The strain normal to the plane of Mo2SeS3 (P3m1) is to reach −1.06 % within 0.10 %. The biaxial strain in the (0001) plane needed is found by calculations with PBE+D3(BJ) in GPAW 26.7.0. Runs are possible only at -3, -1.5, +1.5 and +3 %.

The first run, at +1.5 %, gives −0.52 %.

It is known that a crystal that is stretched in a plane usually gets thinner across it. With the value too high, this favours +3 %, which gives −1.02 %. The search is complete after two runs, as this result lies within tolerance.